Which of 12 crystals of space group R3m reaches an effective hole mass of 0.29 mₑ, within 0.02 mₑ? To answer this, the effective hole mass is computed with LAK in VASP for one candidate at a time. The structures used here were relaxed beforehand with PBE, a separate method from the one used for the properties.

The table below lists the band gap of each candidate, as known from earlier calculations.

```
candidate,band gap (eV)
HgPbTeSe,0.38
ZnPbTeSe,0.94
TiSnPb2O6,3.14
Y2Sc2InN5,1.21
Al5SbAs3P,1.07
HfTiPb2O6,3.18
CdPbTeSe,0.58
Mg2Zn3Se5,2.45
Cd5Hg3SeS7,0.34
Mg3Cd5SeS7,2.15
CsRbCl2O6,5.92
Mg2Zn5CdS8,2.64
```

The choice is guided by earlier results for crystals of space group R3m, where the effective hole mass is mostly larger when the band gap is larger.

1. The search starts with Mg3Cd5SeS7, and the calculation gives 0.63 mₑ.
2. With the last result too high, Y2Sc2InN5 is chosen next for its smaller band gap of 1.21 eV. Its calculation gives 0.46 mₑ.
3. Since the result lies above the target, a crystal with a smaller band gap is taken next: ZnPbTeSe, at 0.94 eV, which gives 0.44 mₑ.
4. This is too high, so the next candidate should have a smaller band gap. The choice is CdPbTeSe, whose band gap is 0.58 eV, and it gives 0.49 mₑ.
5. Against the rule of thumb, the result for CdPbTeSe lies further from the target than before, so the band gap does not account for everything. The search proceeds. With the last result too high, Cd5Hg3SeS7 is chosen next for its smaller band gap of 0.34 eV. Its calculation gives 0.30 mₑ.

At 0.30 mₑ, the value for Cd5Hg3SeS7 satisfies the target of 0.29 mₑ, so the search stops here after five runs.